## Screening of crystals that contain nickel for a target maximum zone-centre phonon frequency without LO shift

The target is a maximum zone-centre phonon frequency without LO shift of 337.1 cm⁻¹, with a tolerance of 10.0 cm⁻¹, and the candidates are 9 crystals that contain nickel. Their maximum zone-centre phonon frequency without LO shift is calculated individually with PET-OMat-S in UPET. From earlier calculations, the mean nearest-neighbour distance of the candidates is as follows.

```
candidate   structure  mean nearest-neighbour distance (Å)
V2NiSnO8         C2/m                                 1.79
MgNiF4           Cmmm                                 2.02
Ba2FeNiO6      P4/mmm                                 2.14
AlNiCu2          R-3m                                 2.52
In4NiCu        P4/mmm                                 2.71
Al2Ga2Ni7       P-6m2                                 2.37
Co3Ni2Si10       C2/m                                 2.31
FeNi7            Cmmm                                 2.48
Fe3Ni3C2           C2                                 1.89
```

Earlier results for crystals that contain nickel show that those with a larger mean nearest-neighbour distance mostly have a lower maximum zone-centre phonon frequency without LO shift. This guides the choice of the next candidate.

The first candidate is V2NiSnO8, whose maximum zone-centre phonon frequency without LO shift comes out as 948.4 cm⁻¹. Being above the target, the result points to a crystal with a larger mean nearest-neighbour distance. For In4NiCu, with 2.71 Å, the calculation gives 175.1 cm⁻¹. By a linear estimate, the target corresponds to a mean nearest-neighbour distance of about 2.52 Å. The candidate nearest to this, AlNiCu2 at 2.52 Å, yields 332.8 cm⁻¹. This crystal is therefore the one sought, and the search ends.